**Setting the density of LuFeNiO4 (R3m) through the biaxial strain in the (0001) plane**

The biaxial strain in the (0001) plane is sought at which the density of LuFeNiO4 (R3m) reaches 7.02 g/cm³, within 0.01 g/cm³. This is answered by calculations with PBE in VASP. The runs are limited to 0, +1.2, +2.4 and +3.6 %.

A first run at +2.4 % gives 6.95 g/cm³. The present value is too low. The side to search is set by a known relation: stretching a crystal usually lowers its density. Accordingly 0 % is used. It yields 7.10 g/cm³.

The last two runs are joined by a straight line. It meets the target at about +1.3 %. At +1.2 %, the nearest setting, 7.02 g/cm³ is found. The target of 7.02 g/cm³ is met at +1.2 %, with 7.02 g/cm³. All together, three runs were needed.